### Tuning the minimum direct gap of InCuO2 (R-3m) by biaxial strain in the (0001) plane

Using Quantum ESPRESSO 7.5 with PBE, I determine at which biaxial strain in the (0001) plane the minimum direct gap of InCuO2 (R-3m) is 0.695 eV, to within 0.004 eV. My calculations are restricted to the settings -2, -1, 0, +1 and +2 %, so I cannot evaluate any value in between.

I start at 0 %. The result is 0.665 eV. Too low so far. Since a single point does not tell me the direction, I run at −1 % as well and obtain 0.681 eV. The linear estimate from the last two runs is about −1.9 %. The closest setting is −2 %. It gives 0.696 eV. This is close enough to 0.695 eV, so no further run is needed.